Searching among crystals of space group P3m1 that contain nitrogen for a chosen estimated Vickers hardness

Which of 12 crystals of space group P3m1 that contain nitrogen comes to an estimated Vickers hardness of 13.46 GPa, within 0.30 GPa, is found by calculating the candidates one after another with PET-OMat-S in UPET 0.3.1. Here is the formation energy for each candidate, as found in earlier calculations.

```
candidate   formation energy (eV/atom)
Al6PN5                         -1.1680
Ga3P2N                         -0.2423
Al3AsPN                        -0.5108
Al3P2N                         -0.6074
Al5GaAs3N3                     -0.4681
Al4PN3                         -1.0266
Ga3As2N                        -0.1092
Ga3InAsN3                      -0.1132
In3P2N                         -0.0018
AlIn2P2N                       -0.1678
B3P2N                          -0.2741
AlGa2PN2                       -0.3982
```

Among crystals of space group P3m1 that contain nitrogen, a higher formation energy has mostly gone together with a lower estimated Vickers hardness in earlier results, and the search makes use of this. We start with Al3P2N. Its estimated Vickers hardness is 6.81 GPa. The last result lies below the target, which calls for a lower formation energy. The candidate Al6PN5, at -1.1680 eV/atom, yields 13.64 GPa. That result lies within the tolerance, which makes this crystal the one being sought. The search ends after two runs.